**Selecting from crystals that contain gallium by minimum direct gap**

This section looks for a crystal among 13 crystals that contain gallium whose minimum direct gap is 2.004 eV, within 0.090 eV. Candidates are calculated one after another with HSEsol in the unnamed plane-wave code. For the crystal structures, a prior relaxation with PBE was used. Known values of mean atomic mass for all candidates are listed here.

| candidate | mean atomic mass (u) |
|---|---|
| GaSb3As4 (R3m) | 92 |
| AlGa4P5 (I-4m2) | 46 |
| AlGa4N5 (I-4m2) | 38 |
| YScGaN3 (C2/c) | 41 |
| Ti2GaNi2P (R3m) | 52 |
| GaIn2P3 (Imm2) | 65 |
| Al4GaAs4P (R3m) | 51 |
| Ga3InN4 (P3m1) | 48 |
| GaIn2N3 (Cm) | 57 |
| GaAlN2 (Cm) | 31 |
| ScGaInN3 (C2/c) | 45 |
| GaIn3P4 (Cm) | 67 |
| AlGa2In3N6 (Cm) | 50 |

Guided by earlier results for crystals that contain gallium, the search assumes that a higher mean atomic mass mostly means a smaller minimum direct gap. The first candidate is Ga3InN4, and its minimum direct gap comes out as 1.645 eV. That is too low, so a crystal with a lower mean atomic mass comes next: YScGaN3, with 41 u. It gives 1.965 eV. The search ends here, since this crystal meets the target of 2.004 eV.